The question is which of 9 crystals that contain barium has a volume per atom of 33.9 Å³, within 0.9 Å³. I calculated the volume per atom with PBE in VASP 6.6.1, one candidate at a time.

For each candidate, the mean atomic mass is already available:

```
candidate	structure	mean atomic mass (u)
BaSrLiReO6	F-43m	51
BaMnPb2	I4/mmm	152
BaHfSnPbO6	I-4	74
BaHfGe	P4/nmm	129
BaLaTiAlO6	F-43m	45
BaTiO3	P4mm	47
Ba4Bi2PN	Amm2	127
BaCaV2O6	P4/mmm	38
BaMnGe	P4/nmm	88
```

What helps here is that, in earlier results for crystals that contain barium, a higher mean atomic mass has mostly come with a larger volume per atom. So the mean atomic mass can guide which one to check.

Starting with BaHfSnPbO6, the calculated volume per atom is 14.4 Å³.

Since the result is below the target, I picked a crystal with a higher mean atomic mass, BaMnPb2 with 152 u, and got 33.4 Å³.

This one meets the target of 33.9 Å³, so the search ends here after two runs.